This section determines the biaxial strain in the (0001) plane that brings the strain normal to the plane of Ga4TeSeS2 (P3m1) to 0.495 %, to within 0.090 %, using PBE+D3(BJ) as implemented in VASP. Calculations are available only at the settings -1.6, -0.8, +0.8 and +1.6 %.

A first calculation at +1.6 % gives a value of -0.924 %. The value so far is too low. Since a crystal that is stretched in a plane usually gets thinner across it, the next run used +0.8 %, which gave -0.424 %. A straight line fitted to the previous two runs crosses the target at about -0.67 %. The next calculation uses the closest available setting, -0.8 %, and yields 0.445 %. That result is within the tolerance, and the search is complete after three runs.